### Screening crystals of three elements for a target longitudinal speed of sound

Among 12 crystals of three elements, one with a longitudinal speed of sound of 3.857 km/s, within 0.200 km/s, is sought. Each candidate gets its own PET-MAD-S 1.6+D3(BJ) calculation in UPET 0.3.1.

The table gives the mean atomic mass of each candidate, known in advance.

| candidate | structure | mean atomic mass (u) |
|---|---|---|
| GaBP2 | R3m | 35.62 |
| Si3Ge3N8 | R-3m | 29.59 |
| TaAgO3 | Fd-3m | 67.36 |
| CsSnBr3 | cubic perovskite | 98.27 |
| Nb4As3P | C2 | 78.42 |
| HfSiSe | P4/nmm | 95.18 |
| Al4RuOs | C2/m | 66.54 |
| Ga2InSb3 | Imm2 | 103.26 |
| ZnMoN2 | P6_3/mmc | 47.34 |
| Ga7InSb8 | P3m1 | 98.56 |
| HfTiS4 | I-4 | 59.10 |
| Li5Br2Cl3 | R-3m | 30.09 |

Earlier results for crystals of three elements show that those with a higher mean atomic mass mostly have a lower longitudinal speed of sound. This guides the choice. The first candidate is Li5Br2Cl3. Its longitudinal speed of sound comes out as 4.784 km/s. Since the value is too high, ZnMoN2 is tried next for its higher mean atomic mass of 47.34 u. It gives 7.575 km/s. Against the rule of thumb, ZnMoN2 moved the result away from the target. So the mean atomic mass is not the only factor. Searching on. Since the value is too high, HfSiSe is tried next for its higher mean atomic mass of 95.18 u. It gives 4.768 km/s. The value lies above the target. A higher mean atomic mass is called for, and Ga2InSb3, at 103.26 u, gives 3.803 km/s. The search ends here, with this crystal as the answer.